Crystals of space group P2_1/m: selection by band gap

Among 9 crystals of space group P2_1/m, a crystal is sought whose band gap equals 1.541 eV, within 0.100 eV. Each candidate is calculated in turn with PBE in CP2K. The crystal structures were relaxed beforehand with PBE+D3(BJ). Each candidate's mean atomic mass, known beforehand, is given in the following table.

```
candidate  mean atomic mass (u)
Nb2O5                      38.0
ZrSe3                      82.0
PtSeS                     102.0
Ta2O5                      63.1
TaVO5                      44.6
ZrS3                       46.9
HfTeS2                     92.6
V2O5                       26.0
VMoSe4                     77.1
```

Previous results show a trend within crystals of space group P2_1/m: a higher mean atomic mass mostly goes with a smaller band gap. The search uses this to choose.

1. Calculation begins with ZrSe3, which gives 0.000 eV.
2. Because the last result is too low, ZrS3 is chosen next for its lower mean atomic mass, 46.9 u. It yields 1.021 eV.
3. From a straight line through the two latest points, a mean atomic mass of about 29.0 u is expected to meet the target. Next comes V2O5, whose mean atomic mass of 26.0 u is the closest available, with a result of 1.485 eV.

That crystal meets the target of 1.541 eV, and the search stops here.